At which pressure does the mean nearest-neighbour distance of MgZn2O3 (P3m1) reach 1.958 Å, within 0.001 Å? Calculations with rigid-ion Morse in LAMMPS 22 Jul 2025 can answer this. Runs were possible at a fixed set of settings only. These were 0, 2, 4 and 6 GPa.

The first run is at 0 GPa. It gives 1.966 Å. The current value is too high. Here the physics helps, since pressure usually brings the atoms closer together. The next setting is therefore 2 GPa. It gives 1.957 Å. This is close enough to the target of 1.958 Å. The search stops after two runs. To hit 1.958 Å exactly, the setting would be roughly 1.78 GPa, judging by interpolation between the runs.